# Screening crystals of four elements by band gap

The goal is a band gap of 0.9 eV, within 0.1 eV. The candidates are 10 crystals of four elements. We calculate them one after the other with PBEsol, using GPAW. Structure relaxation was a separate step. It used another method, r2SCAN. Each candidate has a known mean atomic mass. You find it in the following table.

```
candidate,mean atomic mass (u)
CsSnBr2Cl (P4/mmm),89.4
Al2In4Sb3P3 (Cm),81.0
Hg4TeSeS2 (Amm2),134.1
ZrTi2GeO8 (I-42m),32.3
YInCd2O5 (P6_3/mmc),56.5
ScAl2BiO6 (P-3m1),40.4
Cd2Ge2N3Cl3 (R3),51.8
Ba2Li2CS (P-6m2),55.4
CdHgTeS (Pmm2),118.2
Cu2HgSbS4 (I-42m),72.2
```

For crystals of four elements, earlier results show that a higher mean atomic mass mostly goes with a smaller band gap. We use this to pick the next candidate.

1. First we calculate CdHgTeS. Its band gap is 0.0 eV.
2. This falls short. We try Al2In4Sb3P3, with a lower mean atomic mass of 81.0 u. It gives 0.0 eV.
3. This is too low. So we pick a crystal with a lower mean atomic mass: Cd2Ge2N3Cl3, with 51.8 u. It gives 1.0 eV.

This value is close enough to 0.9 eV. We have found our crystal.